# Finding the biaxial strain in the (001) plane at which Al2Pt (antifluorite) reaches a target mean nearest-neighbour distance

Calculations with PBEsol in VASP 6.6.1 are used to determine the biaxial strain in the (001) plane at which the mean nearest-neighbour distance of Al2Pt (antifluorite) equals 2.5575 Å, within a tolerance of 0.0010 Å. Runs are available at -1, 0, +1 and +2 % and at no other settings.

We begin at 0 % and obtain 2.5531 Å. The value obtained so far is too low. Since stretching a crystal usually moves its atoms apart, the next run uses +2 %, which gives 2.5683 Å.

According to a straight line through the last two points, the target lies at roughly +0.6 %. At +1 %, the nearest available setting, the value is 2.5600 Å. The results for the neighbouring settings 0 % and +1 % enclose the target of 2.5575 Å, but both miss the tolerance. Of the two, +1 % is closer, at 2.5600 Å. A linear fit between them suggests that the target would be met at about +0.6 %.